Task: find the strain along [110] under uniaxial stress at which the mean nearest-neighbour distance of ZnSe (zinc blende) reaches 2.4412 Å, within 0.0004 Å. Each run calculates the mean nearest-neighbour distance with PBEsol in VASP. Each run must use one of the following settings: -2.4, -1.2, 0, +1.2 and +2.4 %.

Starting at +2.4 %, the result is 2.4430 Å.

The current value is too high. Since stretching a crystal usually moves its atoms apart, the next run uses 0 %, which gives 2.4414 Å. That is close enough to 2.4412 Å, and no further runs are made.